### Films with (100) faces with a prescribed ionisation energy

Calculations with PBEsol in the unnamed plane-wave code, done one candidate at a time, are used to find which of 9 films with (100) faces has an ionisation energy of 4.968 eV within 0.080 eV.

Below, the band gap of each candidate is given as found in earlier calculations.

<table>
<tr><th>candidate</th><th>crystal structure</th><th>film</th><th>band gap (eV)</th></tr>
<tr><td>AlIn2Cu3O6(100)</td><td>C2/m</td><td>15.2 Å</td><td>0.446</td></tr>
<tr><td>Pb3O4(100)</td><td>Pbam</td><td>6.8 Å</td><td>1.687</td></tr>
<tr><td>MgZn2Hg2Te5(100)</td><td>I-4m2</td><td>6.7 Å</td><td>0.929</td></tr>
<tr><td>MgSb2O6(100)</td><td>P4_2/mnm</td><td>4.7 Å</td><td>1.831</td></tr>
<tr><td>Ba2SnPbO6(100)</td><td>I4/m</td><td>5.9 Å</td><td>1.119</td></tr>
<tr><td>Mg4ZnO5(100)</td><td>C2/m</td><td>4.3 Å</td><td>0.550</td></tr>
<tr><td>Y10S2O13(100)</td><td>–</td><td>11 Å, S at the surface</td><td>2.204</td></tr>
<tr><td>LaSbO4(100)</td><td>Pbcn</td><td>8.1 Å</td><td>2.546</td></tr>
<tr><td>InAgSe2(100)</td><td>P4/nmm</td><td>7.9 Å</td><td>0.161</td></tr>
</table>

In earlier results for films with (100) faces, crystals whose band gap is larger mostly had a higher ionisation energy. The search follows this rule within the family.

MgSb2O6(100) comes first. Its ionisation energy is 8.066 eV. With the result too high, InAgSe2(100) is chosen for its smaller band gap of 0.161 eV. It returns 4.694 eV. From a linear estimate the target lies near a band gap of 0.297 eV. Among the candidates left, AlIn2Cu3O6(100) at 0.446 eV is closest. It returns 5.010 eV. With this result, the crystal sought has been found, and the search stops after three runs.